At which pressure does the lattice parameter a of ZrMo3Te8 (Pm) reach 6.636 Å, within 0.002 Å? We answer this with rVV10 calculations in the unnamed plane-wave code. The setting must come from the list 0, 0.5, 1 and 2 GPa, as these are the only values at which a run is possible.

At 0 GPa, the starting point, the calculation yields 6.646 Å. The value so far is too high. Since pressure usually shortens the lattice parameters, the next run moves to 1 GPa, which gives 6.621 Å.

From a linear estimate through the last two points, the target lies at about 0.40 GPa. At 0.5 GPa, the closest available setting, the calculation gives 6.635 Å. This lies within the tolerance, and the search ends after three runs.